Which of the crystals of space group P4/mmm has the wanted shear modulus

Question: which of 12 crystals of space group P4/mmm has a shear modulus of 41 GPa, within 2 GPa? We calculate the shear modulus one candidate at a time, using PET-OMAD-S in UPET 0.3.1. The mean nearest-neighbour distance of every candidate is already known from earlier calculations. Here they are.

```
candidate  mean nearest-neighbour distance (Å)
K4SeS                                   3.2158
SrCuO2                                  2.1042
CuAu                                    2.6779
Al3Co                                   2.5213
CaMg2AsN                                2.3396
Al5GaN6                                 2.0192
CsAg4Se3                                2.7717
ZrTiTaAl5                               2.8194
La2SeS                                  2.9540
HgSnTeSe                                2.8912
YAl2InAs4                               2.7282
CaTl2Sn                                 3.3260
```

We pick candidates using earlier results for crystals of space group P4/mmm. In that group, a larger mean nearest-neighbour distance mostly means a lower shear modulus.

The search begins with CaTl2Sn, which gives 16 GPa.

The value falls short. K4SeS has a smaller mean nearest-neighbour distance, namely 3.2158 Å. We calculate it and get 10 GPa.

The result for K4SeS moved away from the target, against the rule of thumb. So the mean nearest-neighbour distance is not all that matters. Since the value is too low, we look for a smaller mean nearest-neighbour distance. La2SeS has 2.9540 Å. It gives 19 GPa.

A linear estimate from the last two points suggests a mean nearest-neighbour distance near 2.3140 Å. The closest remaining crystal is CaMg2AsN, at 2.3396 Å. The result is 63 GPa.

Drawing a straight line through the last two results gives a mean nearest-neighbour distance of about 2.6468 Å. We pick CuAu, whose mean nearest-neighbour distance of 2.6779 Å is closest. It gives 41 GPa.

This crystal meets the target of 41 GPa within the tolerance. We stop here, after five runs.